Goal: a volume per atom of 11.95 Å³ ± 0.10 Å³ for Si3Sn3N8 (Pm), by varying the share of Sn replaced by Ge. Calculations: r2SCAN, VASP. The calculations can be run at 0, 33.3, 66.7 and 100 % and at no other setting.

The run at 100 % comes out at 11.34 Å³. Since the first run, at an end setting, already gave a value that is too low, only one side is left. Next: 66.7 %, giving 11.98 Å³. This lies within the tolerance. Done after two runs.